**Search among crystals that contain oxygen for a set bulk modulus**

Question: which of 13 crystals that contain oxygen has a bulk modulus of 198.2 GPa, within 5.0 GPa? The bulk modulus is calculated for one candidate at a time, with MACE-MPA-0 in MACE.

The table below gives the volume per atom of the candidates as found in earlier calculations.

| candidate | structure | volume per atom (Å³) |
|---|---|---|
| KLaTa2O6 | P4/mmm | 13.29 |
| AlInCu2O4 | P2/m | 12.27 |
| SrPbO3 | Cmcm | 15.00 |
| Sr2WO4 | I4/mmm | 14.85 |
| HfSi3PbO9 | P-6c2 | 14.16 |
| Ir3SiO8 | Immm | 10.37 |
| InCu7O4 | C2/m | 14.44 |
| TiNb2VO8 | Pmmm | 11.60 |
| Zn4AlInO7 | P6_3/mmc | 12.02 |
| AsPO5 | Cc | 15.26 |
| ZrWO5 | C2 | 15.05 |
| BaHf2PbO6 | Pmm2 | 14.76 |
| ZnCu2SnO4 | P-3m1 | 13.71 |

Guide for the choice: in earlier results for crystals that contain oxygen, a larger volume per atom mostly comes with a lower bulk modulus. The first calculation, for Ir3SiO8, gives 255.9 GPa. Since the value is too high, a crystal with a larger volume per atom is chosen next. This is Zn4AlInO7, with 12.02 Å³, and it gives 143.9 GPa. By a straight-line estimate the target lies at a volume per atom of about 11.22 Å³. Next is TiNb2VO8 (11.60 Å³), the closest left: 197.5 GPa. Close enough to 198.2 GPa, so this crystal is the answer. Stopped after three runs.